We want to find, among 9 crystals of space group Immm that contain oxygen, one with a volume per atom of 20.42 Å³ give or take 0.20 Å³. Each candidate is calculated in turn using VASP with PBE. The table below lists the mean atomic mass of each candidate, which is already known.

```
candidate   mean atomic mass (u)
ZrHf3O8                       63
La3Ge2N3O4                    56
TiV3O8                        27
Sr2PdO3                       55
HfV3O8                        38
ZrHfS3O                       64
Hf2SnO6                       64
TaNbV2O8                      42
CrWO4                         50
```

The search draws on a trend seen in earlier results for crystals of space group Immm that contain oxygen: a higher mean atomic mass mostly comes with a larger volume per atom. Our first calculation is for TaNbV2O8, with a result of 11.22 Å³. Since we fell short, the next choice is ZrHfS3O, with a higher mean atomic mass of 64 u. Its result is 20.51 Å³. That matches 20.42 Å³ within the tolerance, so this crystal is the one, found after two runs.